Picking one of the crystals that contain sulfur by its band gap

Out of 13 crystals that contain sulfur, which has a band gap of 5.24 eV, within 0.20 eV? I computed candidates one after another with PBEsol+D3(BJ) in Quantum ESPRESSO. The crystal structures used here were relaxed with r2SCAN first.

Candidates and their known mean atomic mass:

| candidate | structure | mean atomic mass (u) |
|---|---|---|
| Hg6TeSeS4 | P3m1 | 128.2 |
| ZnCuTeS | R3m | 72.1 |
| MgZn2CdS4 | P3m1 | 49.5 |
| SnS2 | Fd-3m | 60.9 |
| Cd2HgTe2S | Imm2 | 118.8 |
| Zn4TeSeS2 | P3m1 | 66.5 |
| Mg2Zn2CdS5 | I-4m2 | 45.2 |
| Na2SO4 | Fddd | 20.3 |
| Zn3SeS2 | Imm2 | 56.5 |
| Zn6TeSeS4 | P3m1 | 60.6 |
| Zn4SeS3 | P-43m | 54.6 |
| CaSO4 | Cmcm | 22.7 |
| La4SeS3O4 | Cm | 66.2 |

Among crystals that contain sulfur, those with a higher mean atomic mass have mostly had a smaller band gap in earlier results. That guides which candidate to try.

The first candidate is Zn3SeS2, with a band gap of 1.62 eV. Fell short. Next, Na2SO4, whose mean atomic mass is lower at 20.3 u, gives 5.20 eV. So this one matches 5.24 eV, and the search ends here.